**Finding the biaxial strain in the (111) plane that gives HgSe (zinc blende) the density we want**

At what biaxial strain in the (111) plane does the density of HgSe (zinc blende) reach 7.45 g/cm³, to within 0.02 g/cm³? In this example we answer that question with PBE calculations in GPAW. You cannot pick any setting you like, though. A run can be carried out at -2.4, -1.2, 0, +1.2 and +2.4 % only.

Our first calculation is at -2.4 %. The result is 7.76 g/cm³. With the value currently too high, we can use the fact that stretching a crystal usually lowers its density. This points us to 0 %, which gives 7.54 g/cm³. The last two runs define a straight line, which crosses the target near +1.0 %. The closest setting on offer is +1.2 %. It gives 7.44 g/cm³. That is close enough to the target of 7.45 g/cm³, and we can stop.